### Determination of the biaxial strain in the (11-20) plane at which LiTaO3 (R3c) attains a specified minimum direct gap

At what biaxial strain in the (11-20) plane does the minimum direct gap of LiTaO3 (R3c) reach 3.88 eV, within 0.02 eV? Calculations with PBEsol in Quantum ESPRESSO are used to answer this. Only the settings -2.4, -1.2, 0, +1.2 and +2.4 % may be used for the runs.

The search begins at -1.2 %, which gives 3.82 eV. The result lies below the target. To learn which way to go, a second calculation is made at -2.4 %, giving 3.89 eV. That result lies within the tolerance, and the search is complete.